Using PET-OMat-S in UPET, we search for the share of Ni replaced by Pt at which the density of FeNi3 (Cu3Au type) equals 16.7 g/cm³ within 0.3 g/cm³. The available runs cover 0, 33.3, 66.7, 83.3 and 100 %, and no other settings.

We start at 66.7 % and get 15.9 g/cm³.
This value is below the target. With only one point, the direction is not yet clear, so we try 83.3 % next and get 16.6 g/cm³.
That meets the target of 16.7 g/cm³ within the tolerance, and the search ends.